Calculations with PBEsol in VASP are used to find which of 13 crystals of space group R3m has a maximum zone-centre phonon frequency without LO shift of 578 cm⁻¹, within 20 cm⁻¹. They are made for one candidate at a time. We begin from the bulk modulus of the candidates, available from earlier calculations and listed below.

<table>
<tr><th>candidate</th><th>bulk modulus (GPa)</th></tr>
<tr><td>Al3GaBiAs3</td><td>60.9</td></tr>
<tr><td>VGa3O7</td><td>141.6</td></tr>
<tr><td>Ga4In3P7</td><td>74.6</td></tr>
<tr><td>In4AsP2N</td><td>70.9</td></tr>
<tr><td>Y2ScInN4</td><td>181.9</td></tr>
<tr><td>AlGa2In2P5</td><td>76.2</td></tr>
<tr><td>Hg5Te2Se3</td><td>46.7</td></tr>
<tr><td>NaPTeSe</td><td>42.2</td></tr>
<tr><td>Ga2Cd3O6</td><td>134.0</td></tr>
<tr><td>NaBiTeSe</td><td>33.0</td></tr>
<tr><td>TiSiC2</td><td>189.0</td></tr>
<tr><td>Ga3In2N5</td><td>159.8</td></tr>
<tr><td>GaIn4As4P</td><td>59.5</td></tr>
</table>

Earlier results for crystals of space group R3m show that those with a higher bulk modulus mostly have a higher maximum zone-centre phonon frequency without LO shift. This guides the choice of the next candidate.

The search starts with In4AsP2N. Its maximum zone-centre phonon frequency without LO shift is 498 cm⁻¹. The value falls short, so we pick Ga4In3P7, whose bulk modulus is higher at 74.6 GPa. It yields 376 cm⁻¹. With Ga4In3P7 the value moved the wrong way. The bulk modulus guides the search, but it does not decide everything, and we carry on. Since the value is too low, the next candidate is Ga2Cd3O6, with a higher bulk modulus of 134.0 GPa. Its result is 564 cm⁻¹. The result meets the target of 578 cm⁻¹ within the tolerance, and this crystal is the one sought.